# Biaxial strain in the (001) plane and the volume per atom of CeCu2Ge2 (I4/mmm)

This section asks one question. What biaxial strain in the (001) plane gives CeCu2Ge2 (I4/mmm) a volume per atom of 17.77 Å³, within 0.03 Å³? Runs with PBE in the unnamed code settle it. The available settings are 0, +0.75, +1.5 and +2.25 %. No others can be used.

A first run at 0 % gives 17.71 Å³. The value so far is too low. It is known that stretching a crystal usually gives it more volume. The next run therefore used +0.75 % and gave 17.84 Å³. Two neighbouring settings, 0 % and +0.75 %, bracket the target of 17.77 Å³. Their results both fall outside the tolerance. No other settings lie between them. The best is 0 %, with 17.71 Å³. Interpolating in a straight line gives about +0.35 %.